Candidates from a set of 10 crystals that contain arsenic are calculated one at a time with MACE-MPA-0 in MACE 0.3.16, until one shows an estimated Vickers hardness of 3.4 GPa within 0.1 GPa.

Earlier calculations provide the bulk modulus for every candidate, as the following table shows.

```json
[
  {"candidate": "GaIn2As3", "structure": "Cm", "bulk modulus (GPa)": 53.5},
  {"candidate": "Al2Ga6As7P", "structure": "P3m1", "bulk modulus (GPa)": 72.2},
  {"candidate": "AlIn2As3", "structure": "P3m1", "bulk modulus (GPa)": 56.3},
  {"candidate": "Al4As3P", "structure": "Pmm2", "bulk modulus (GPa)": 87.6},
  {"candidate": "Ga2In4As5P", "structure": "Cm", "bulk modulus (GPa)": 57.1},
  {"candidate": "In5AsP4", "structure": "I-4m2", "bulk modulus (GPa)": 65.7},
  {"candidate": "AlIn2SbAs2", "structure": "I-4m2", "bulk modulus (GPa)": 53.3},
  {"candidate": "Al2Ga3As2N3", "structure": "R3m", "bulk modulus (GPa)": 92.6},
  {"candidate": "AlGa2SbAs2", "structure": "Pm", "bulk modulus (GPa)": 57.7},
  {"candidate": "AlIn5As2P4", "structure": "Cm", "bulk modulus (GPa)": 67.7}
]
```

Earlier results for crystals that contain arsenic show that those with a higher bulk modulus mostly have a higher estimated Vickers hardness, and this trend guides the choice among the candidates.

We start with AlIn5As2P4, whose estimated Vickers hardness comes out at 4.2 GPa.

To bring the value down, we select GaIn2As3, whose bulk modulus of 53.5 GPa is lower, and obtain 3.7 GPa.

Being above the target, this points to a crystal with a lower bulk modulus, and AlIn2SbAs2, at 53.3 GPa, yields 3.4 GPa.

With this result, the search finds the crystal that matches the target of 3.4 GPa.